Goal: among 13 crystals that contain aluminium, one with an effective hole mass of 0.156 mₑ, within 0.030 mₑ. The effective hole mass is calculated per candidate with r2SCAN in GPAW 26.7.0. The geometries used here come from earlier relaxations with PBE.

Earlier calculations give the minimum direct gap for every candidate. These values are collected in the following table.

| candidate | minimum direct gap (eV) |
|---|---|
| AlGa5As2P4 (P3m1) | 1.23 |
| AlGaSbAs (Cm) | 0.76 |
| AlGa2As2P (I-4m2) | 1.62 |
| Al3AsP2 (Pmm2) | 1.80 |
| AlGaIn2N4 (Pm) | 0.97 |
| AlGaInN3 (Cc) | 2.02 |
| AlGaSbAs (P3m1) | 0.61 |
| YAlO3 (R-3c) | 5.69 |
| Al7InAs3P5 (Cm) | 1.97 |
| Al2SeS (Pmn2_1) | 2.08 |
| Al3Ga3As2P4 (Pmm2) | 1.84 |
| Al4Sb2AsP (Pm) | 1.08 |
| AlBN2 (P3m1) | 5.47 |

Earlier results for crystals that contain aluminium suggest a rule. Those with a larger minimum direct gap mostly show a larger effective hole mass, and this steers the choice.

1. Starting with YAlO3, we get 0.964 mₑ.
2. This is too high, so the next candidate has a smaller minimum direct gap: AlGa5As2P4, with 1.23 eV. It gives 0.215 mₑ.
3. The last two results, joined by a straight line, point to a minimum direct gap near 0.88 eV. Running AlGaIn2N4, whose minimum direct gap of 0.97 eV is the nearest among those left, gives 0.351 mₑ.
4. Against expectation, AlGaIn2N4 moved the result away from the target. The minimum direct gap alone does not decide, and the search continues. We need a lower value and therefore a smaller minimum direct gap. The next candidate, AlGaSbAs (P3m1) (0.61 eV), yields 0.153 mₑ.

With this result the target of 0.156 mₑ is met, and the search among the crystals is complete.